# Density of CuO (P4_2/mmc) as a function of biaxial strain in the (001) plane

The biaxial strain in the (001) plane at which CuO (P4_2/mmc) has a density of 5.925 g/cm³ (tolerance 0.008 g/cm³) is determined from a series of PBE calculations with VASP 6.6.1. Calculations are available only at -2.25, -1.5, -0.75 and 0 %.

Starting at 0 %, the value obtained is 5.873 g/cm³. It is known that stretching a crystal usually lowers its density. As the value so far is too low, the search continued with −0.75 %. The result was 5.928 g/cm³. This satisfies the tolerance for the target value 5.925 g/cm³, and the search ends after two runs. Exactly 5.925 g/cm³ corresponds, by interpolation between the runs, to about −0.709 %.